### PbBi2Te4 (single layer): control of the mean nearest-neighbour distance by variation of the share of Bi replaced by Sb

The aim is to identify the share of Bi replaced by Sb for which the mean nearest-neighbour distance of PbBi2Te4 (single layer) equals 3.0931 Å to within 0.0020 Å. This is addressed by calculations with the unnamed plane-wave code at the PBEsol level. The settings accessible to the calculations are restricted to 0, 16.7, 66.7, 83.3 and 100 %.

The first calculation, at 100 %, gives 3.0620 Å. Since the value at the extreme setting used first was too low, the search was continued on the only remaining side, with 83.3 %. A value of 3.0627 Å was obtained. The change moved the result towards the target without reaching it, so the setting is advanced further to 66.7 %. This gives 3.0677 Å. Since the last step was in the right direction but insufficient, the setting is moved on to 16.7 %, giving 3.0920 Å. The target value, 3.0931 Å, is thus reached within the tolerance, and the search was stopped.

The calculations discussed in this section are collected below, listed in the order in which they were made.

\begin{tabular}{lr}
\hline
share replaced (\%) & mean nearest-neighbour distance (Å) \\
\hline
100 & 3.0620 \\
83.3 & 3.0627 \\
66.7 & 3.0677 \\
16.7 & 3.0920 \\
\hline
\end{tabular}